**Tuning the density of NbW2Si6 (C222) through the strain along [100] under uniaxial stress**

The aim of this part of the work was to locate the strain along [100] under uniaxial stress for which the density of NbW2Si6 (C222) equals 8.460 g/cm³ within a tolerance of 0.008 g/cm³. The calculations were carried out with PBEsol in the unnamed code. Since runs are possible only at 0, +1, +2 and +3 %, the answer is restricted to these values.

An initial calculation at 0 % yields 8.519 g/cm³.

It is known that stretching a crystal usually lowers its density. As the current result was too high, this pointed to +1 % as the next setting, and the run there gave 8.463 g/cm³.

The calculation at +1 % gives 8.463 g/cm³, which satisfies the target of 8.460 g/cm³. In total, two runs were needed.